Goal: find, among 9 films that contain selenium, a crystal whose ionisation energy is 5.66 eV give or take 0.04 eV. Method: PBE, code: GPAW, one crystal per run.

The following table collects the mean nearest-neighbour distance of the candidates from earlier calculations.

| candidate | crystal structure | film | mean nearest-neighbour distance (Å) |
|---|---|---|---|
| Na3AsSe4(100) | P-42_1c | 11.1 Å | 2.5979 |
| Si3Se2O4(100) | – | 8 Å, Se at the surface | 1.7693 |
| GaInTeSe(100) | C2 | 8.4 Å | 2.6427 |
| Mg2GeSe3(11-20) | P-3m1 | 3.9 Å | 2.5371 |
| Hg2TeSe(11-20) | P3m1 | 4.6 Å | 2.6541 |
| GaTlTeSe(100) | P4/mbm | 4.2 Å | 2.7228 |
| ZnSe(10-10) | – | 10 Å, Se at the surface | 2.4256 |
| CuBiTeSe(010) | Pmc2_1 | 8.7 Å | 2.5349 |
| Pb3TeSeS(010) | Imm2 | 9.5 Å | 2.9528 |

For films that contain selenium, earlier results show an ionisation energy that is mostly lower where the mean nearest-neighbour distance is larger. We let this guide which candidate to try.

1. Our first calculation is for Si3Se2O4(100): 5.76 eV.
2. Too high. The next candidate is ZnSe(10-10), with a larger mean nearest-neighbour distance of 2.4256 Å, and it gives 5.69 eV.

This is within the tolerance, so the search ends with this crystal after two runs.